Search among crystals that contain niobium by Debye temperature

Sought is the one among 12 crystals that contain niobium whose Debye temperature equals 378.4 K within 10.0 K. Each candidate is calculated in turn with PET-MAD-S 1.6 using UPET. For each candidate, earlier calculations provide the volume per atom:

```
candidate	structure	volume per atom (Å³)
TaNbVN3	P-6	10.751
Ti3NbSi2Ge2	Pm	15.716
Ta2NbC3	Immm	11.164
TaNbMo3	Cm	16.598
Nb6AlPb	Pm-3	18.439
Ti3Nb2V2N7	R3m	9.621
Ti2TaNbN4	Cmmm	10.155
Nb5MoN6	P-31m	10.726
NbMo3	Cmmm	16.284
Nb5MoAs3C3	P3m1	14.086
ZrHfNb2N4	Pmm2	11.190
ZrHf2Nb2N5	I4mm	11.427
```

In earlier results for crystals that contain niobium, those with a larger volume per atom were mostly the ones with a lower Debye temperature. This is used to pick the next candidate. Starting with Ti3NbSi2Ge2, the calculation gives 466.4 K. This is too high, so a crystal with a larger volume per atom comes next: Nb6AlPb, whose volume per atom is 18.439 Å³. It gives 331.5 K. From a linear estimate through the last two results, the target lies near a volume per atom of 17.492 Å³. The closest remaining candidate is TaNbMo3, at 16.598 Å³, which gives 346.4 K. This is too low, so a crystal with a smaller volume per atom comes next: NbMo3, whose volume per atom is 16.284 Å³. It gives 384.3 K. The target of 378.4 K is met within the tolerance by this crystal, and no further candidates are needed.